The biaxial strain in the (0001) plane that gives Si5SnC6 (P3m1) a chosen effective electron mass

The task is to find a biaxial strain in the (0001) plane for Si5SnC6 (P3m1). At that biaxial strain in the (0001) plane, the effective electron mass should be 0.49 mₑ, within 0.01 mₑ. Calculations with PBE in GPAW answer this. The settings at which a calculation may be performed are restricted to -2.4, -1.2, 0, +1.2 and +2.4 %.

A first calculation at -2.4 % gives 0.58 mₑ. An end setting was tried first, and the value was too high. The remaining settings all lie on one side of it. Next comes 0 %, which gives 0.46 mₑ. Between -2.4 % and 0 % the value crosses the target. A run at -1.2 % is made inside that range. It yields 0.49 mₑ. The target is 0.49 mₑ, and this is within the tolerance. We stop here.